This search looks for the pressure that gives AlB7N8 (Imm2) a lattice parameter a of 2.5734 Å, to within 0.0007 Å. Each run is a PBE+D3(BJ) calculation in VASP 6.6.1. Calculations are available only at 0, 1.5, 3 and 6 GPa.

The first run, at 0 GPa, gives 2.5772 Å. The result so far was too high. Since pressure usually shortens the lattice parameters, the next run used 3 GPa. It gave 2.5693 Å. The last two runs define a straight line. It meets the target at about 1.4 GPa. The next run is at 1.5 GPa, the nearest setting. The result is 2.5731 Å. This is within the tolerance, and the search ended.